### Finding the biaxial strain in the (0001) plane that gives W2TeSe3 (P3m1) a chosen mean nearest-neighbour distance

The aim here is to find the biaxial strain in the (0001) plane at which W2TeSe3 (P3m1) has a mean nearest-neighbour distance of 2.581 Å, within 0.001 Å. The mean nearest-neighbour distance was calculated with rev-vdW-DF2 in VASP. Only the settings -0.5, 0, +0.5 and +1 % are accessible in these calculations.

At +1 %, the first calculation yields 2.588 Å. Our value is too high. We know that stretching a crystal usually moves its atoms apart, so the next setting to try is +0.5 %, and it yields 2.585 Å. A straight line through the last two runs reaches the target at about -0.17 %. The nearest available setting is 0 %, which gives 2.581 Å. That result lies within the tolerance, so the search stops after three runs.